Calculations with r2SCAN in VASP are used to search 15 films with (001) faces for one whose ionisation energy comes to 5.248 eV, allowing a deviation of 0.100 eV, with one candidate calculated at a time. The geometries were not relaxed anew here, but taken from an earlier relaxation with PBEsol.

For each of the candidates, the band gap is known from previous calculations, as summarised in the table that follows.

```json
[
  {"candidate": "InI(001)", "crystal structure": "–", "film": "12 Å, In at the surface", "band gap (eV)": 1.74},
  {"candidate": "TiGeO4(001)", "crystal structure": "P-42_1m", "film": "11.8 Å", "band gap (eV)": 2.06},
  {"candidate": "CaTiO3(001)", "crystal structure": "Pnma", "film": "10.7 Å", "band gap (eV)": 3.19},
  {"candidate": "PbTe(001)", "crystal structure": "rock salt", "film": "16.1 Å", "band gap (eV)": 1.08},
  {"candidate": "CaSe(001)", "crystal structure": "rock salt", "film": "8.8 Å", "band gap (eV)": 2.66},
  {"candidate": "BaCl2(001)", "crystal structure": "Pnma", "film": "9.4 Å", "band gap (eV)": 6.01},
  {"candidate": "TeO2(001)", "crystal structure": "P4_12_12", "film": "9.3 Å", "band gap (eV)": 2.67},
  {"candidate": "SnTe2(001)", "crystal structure": "Pa-3", "film": "7.5 Å", "band gap (eV)": 0.72},
  {"candidate": "GaN(001)", "crystal structure": "rock salt", "film": "12.7 Å", "band gap (eV)": 0.62},
  {"candidate": "MgS(001)", "crystal structure": "rock salt", "film": "10.4 Å", "band gap (eV)": 3.58},
  {"candidate": "Ba2CuP2O8(001)", "crystal structure": "–", "film": "13 Å, O at the surface", "band gap (eV)": 1.36},
  {"candidate": "Si3Ge(001)", "crystal structure": "P2/m", "film": "6.7 Å, H-capped", "band gap (eV)": 1.27},
  {"candidate": "AgAsO2(001)", "crystal structure": "C2", "film": "12.6 Å", "band gap (eV)": 2.56},
  {"candidate": "SnF2(001)", "crystal structure": "P4_12_12", "film": "8.2 Å", "band gap (eV)": 3.94},
  {"candidate": "MgF2(001)", "crystal structure": "rutile", "film": "7.6 Å", "band gap (eV)": 6.86}
]
```

Among films with (001) faces, a larger band gap has mostly gone together with a higher ionisation energy in earlier results, which provides a guide for the search.

1. The first candidate is MgF2(001), and its ionisation energy is calculated to be 8.213 eV.
2. With the value too high, the next choice is InI(001), which has a smaller band gap of 1.74 eV and gives 5.258 eV.

It follows that this is the crystal being looked for, found after two runs.